This search goes through 10 crystals of three elements looking for a band gap of 8.040 eV (tolerance 0.200 eV). Each candidate is calculated on its own, using PBE0 in VASP 6.6.1. Before these calculations, all structures had been relaxed with PBEsol. The mean atomic mass of each candidate is already known:

| candidate | structure | mean atomic mass (u) |
|---|---|---|
| Si3Ge3N8 | P-6 | 30 |
| Ru2TeSe3 | P2_1 | 94 |
| SiGe5N8 | I-4 | 36 |
| GdB3O6 | C2/c | 29 |
| LiS3I | P6_3 | 46 |
| GeSiC2 | R3m | 31 |
| KAlF4 | P4/mbm | 24 |
| ScBiO3 | P6_3/mmc | 60 |
| Zr3Ge3N8 | R3 | 43 |
| ZnCdO2 | P-4m2 | 52 |

For crystals of three elements, past results show mean atomic mass and band gap mostly moving in opposite directions: a higher mean atomic mass, a smaller band gap. That steers the search.

Run 1 is KAlF4, and the band gap comes out as 10.165 eV. Since the value exceeds the target, the next candidate is Zr3Ge3N8, whose mean atomic mass is higher at 43 u. Its result is 4.201 eV. From a straight line through the last two results, we'd want a mean atomic mass near 31 u. GeSiC2 comes nearest (31 u) and gives 2.969 eV. That went the wrong way for GeSiC2. Mean atomic mass clearly isn't the whole story, but the search goes on. Since the value lies below the target, we take GdB3O6, whose mean atomic mass is lower at 29 u. Its result is 8.122 eV. That settles it: this is the crystal we were looking for.